Calculations with PBE in VASP serve to determine the biaxial strain in the (110) plane at which TiRu (CsCl type) reaches a density of 8.386 g/cm³, within 0.020 g/cm³. Calculations can be carried out only at the following settings: -1.6, -0.8, 0, +0.8 and +1.6 %.

At 0 %, the first run gives 8.469 g/cm³.

Because stretching a crystal usually lowers its density, a value that is too high indicates which side to search next. The choice is +0.8 %, giving 8.396 g/cm³.

That result lies within the tolerance, so the search stops here after two runs.